Strain along [010] under uniaxial stress needed to reach a target mean nearest-neighbour distance in TiNbW2O8 (Pmmm)

Using PBEsol in GPAW 26.7.0, we determine at which strain along [010] under uniaxial stress the mean nearest-neighbour distance of TiNbW2O8 (Pmmm) comes to 1.9876 Å, within 0.0009 Å. For this question, results exist at 0, +1, +2 and +3 % only.

The first run, at 0 %, gives 1.9810 Å. Because stretching a crystal usually moves its atoms apart, a result that is too low tells us which side to search on. The next run uses +1 % and gives 1.9870 Å. This meets the target within the tolerance, and the search stops after two runs.